This section determines the thickness of a film with (0001) faces required for ZnSnO3 (R-3) to reach a mean nearest-neighbour distance of 1.9938 Å within 0.0040 Å. All runs were performed in Quantum ESPRESSO 7.5 at the PBE level. Of all conceivable settings, runs are possible only at 4.8, 9.5, 14.3 and 19.1 Å.

At 4.8 Å, the first calculation yielded 1.9503 Å.

The first run was made at the extreme end of the available settings, and its result was too low. Only settings on one side therefore remain, and 14.3 Å was taken next. It gave 2.0158 Å.

Since the target is bracketed by the runs at 4.8 Å and 14.3 Å, the next run was placed at 9.5 Å, giving 1.9966 Å.

The target of 1.9938 Å is thereby met within the tolerance, and the search was stopped.